The pressure at which ScInN2 (P4/mmm) reaches a set density

At which pressure does the density of ScInN2 (P4/mmm) come to 6.35 g/cm³, within 0.01 g/cm³? The search answers this with PBE calculations in Quantum ESPRESSO 7.5. Calculations are available only at 0, 1.5, 3 and 4.5 GPa.

A first calculation at 4.5 GPa yields 6.50 g/cm³. A result that is too high calls for a change of setting. The change is chosen because pressure raises the density. 1.5 GPa is taken next. It yields 6.40 g/cm³. By a straight line through the last two results, the target lies at about 0.0 GPa. Of the available settings, 0 GPa is nearest. It yields 6.35 g/cm³. With 6.35 g/cm³, the run at 0 GPa is within the tolerance. The search ends here.